### Solving for strain along [001] under uniaxial stress at a prescribed volume per atom of W2Si3Ge (Cm)

Question: at which strain along [001] under uniaxial stress does the volume per atom of W2Si3Ge (Cm) reach 13.846 Å³, within 0.010 Å³? Answered by calculations with PBEsol in VASP 6.6.1. Restriction: the setting is limited to -1, 0, +1 and +2 %.

Run 1 (0 %): 13.758 Å³. The value so far is too low. Since stretching a crystal usually gives it more volume, the next setting is +2 %, on the side this indicates. It gives 13.924 Å³.

Estimate (straight line, last two runs): +1.1 %. Available setting closest to it: +1 %, with 13.840 Å³. The target is 13.846 Å³, and this result is within the tolerance. Total: three runs.